**Choosing a crystal with a set volume per atom from a group of crystals of space group P6_3/mmc**

The task was to find which of 10 crystals of space group P6_3/mmc had a volume per atom of 6.04 Å³, within 0.40 Å³. The volume per atom was calculated with PBE in VASP 6.6.1 for one candidate at a time.

For all candidates, the mean atomic mass was already available, as shown in the table.

```
candidate	mean atomic mass (u)
TiH3Br	26.2
GaS3	41.5
Pt2Ru	163.7
TlO3	63.1
Ag2Rh	106.2
C3N	12.5
Cs3Ir	147.7
Al2Cu	39.2
InCuO	64.8
YB	49.9
```

Earlier results for crystals of space group P6_3/mmc showed that those with a higher mean atomic mass mostly had a larger volume per atom, and this was used to guide the choice of candidates. For the first candidate, TlO3, the volume per atom was 11.67 Å³. Since the result was above the target, I moved to a lower mean atomic mass and took GaS3 (41.5 u). This gave 18.83 Å³. The result for GaS3 did not follow the rule of thumb and moved away from the target. Other factors besides the mean atomic mass must have played a part, and the search went on. To bring the value down, a candidate with a lower mean atomic mass was needed. The choice was C3N, at 12.5 u, and its result was 6.12 Å³. This was the crystal that was being looked for, so the search ended.